**Selection among crystals of space group C2/m that contain oxygen of a crystal with a prescribed shear modulus**

The aim is to identify, among 13 crystals of space group C2/m that contain oxygen, one with a shear modulus of 56.51 GPa within 1.00 GPa. The candidates are calculated one after the other with MACE-MPA-0+D3(BJ) in MACE 0.3.16.

Values of the volume per atom are available from earlier calculations for all candidates and are summarised in the following table.

```
candidate   volume per atom (Å³)
LaAlCu2O4                   13.6
ZrZnO3                      13.6
La2LuAlO6                   12.6
LiNbSO                      12.8
LaMg2TaO6                   13.5
ZrTiZn2O6                   12.7
YGaO3                       13.7
CaMg2Hg3O6                  14.7
ScIn3Cu4O8                  13.7
Zr3GeO8                     12.2
Ce3ZrO8                     12.8
MgSiO3                       9.2
ScIn2Cu3O6                  13.7
```

The choice is guided by a trend seen in earlier results for crystals of space group C2/m that contain oxygen: among them, a larger volume per atom mostly goes with a lower shear modulus.

1. For the first candidate, MgSiO3, the calculation gives 66.50 GPa.
2. The value is too high. The next candidate is therefore La2LuAlO6, whose volume per atom is larger, at 12.6 Å³, and for which 66.37 GPa is obtained.
3. Since the value exceeds the target, a candidate with a larger volume per atom is chosen, namely LaAlCu2O4 (13.6 Å³). The calculation yields 35.50 GPa.
4. This result is too low, so a crystal with a smaller volume per atom is taken next: ZrTiZn2O6, with a volume per atom of 12.7 Å³. It gives 67.28 GPa.
5. This result is too high, so a crystal with a larger volume per atom is taken next: LaMg2TaO6, with a volume per atom of 13.5 Å³. It gives 45.52 GPa.
6. To raise the result, a crystal with a smaller volume per atom is required, and LiNbSO, with 12.8 Å³, is selected. It gives 56.94 GPa.

This crystal meets the target of 56.51 GPa within the tolerance and is thus the one that was sought. The search required six runs.